The aim is to set the biaxial strain in the (001) plane so that Cu3Au (Cu3Au type) reaches a strain normal to the plane of -1.07 %, to within 0.20 %. Calculations with PET-OMat-S in UPET are used for this. Calculations can be run at -1.6, -0.8, +0.8 and +1.6 %, and at no other setting.

The first run is at +1.6 %. It gives -2.35 %.

So far the value is too low. Since a crystal that is stretched in a plane usually gets thinner across it, the search moves to -0.8 %. The result is 1.14 %.

On a straight line through the last two results, the target lies at about +0.72 %. At +0.8 %, the nearest available setting, we get -1.17 %.

The result falls within the tolerance. No further runs are needed.